We looked among 10 crystals of space group P-4m2 that contain oxygen for one whose mean nearest-neighbour distance came to 2.0150 Å, within 0.0070 Å, calculating one candidate after another with LAK in VASP 6.6.1.

Before the search, the mean atomic mass was on hand for all candidates:

| candidate | mean atomic mass (u) |
|---|---|
| ScTaO4 | 48.32 |
| LuNbO4 | 55.31 |
| Mg3CdO4 | 31.17 |
| Nb2WMoO10 | 44.69 |
| ScNbO4 | 33.64 |
| Zn3CdO4 | 46.57 |
| LaNbO4 | 49.30 |
| LuTaO4 | 69.99 |
| NbAlO4 | 30.65 |
| HfSnO4 | 60.20 |

This rule held for crystals of space group P-4m2 that contain oxygen in earlier results: those with a higher mean atomic mass mostly had a larger mean nearest-neighbour distance. It shaped the order of the search.

The first candidate was ScNbO4, with a mean nearest-neighbour distance of 2.0396 Å. Too high, and the search moved to a lower mean atomic mass, choosing NbAlO4 (30.65 u), which gave 1.9189 Å. According to a linear estimate, the target corresponded to a mean atomic mass of about 33.03 u. The best match left was Mg3CdO4, at 31.17 u, giving 2.0125 Å. With that result, the search had found its crystal after three runs.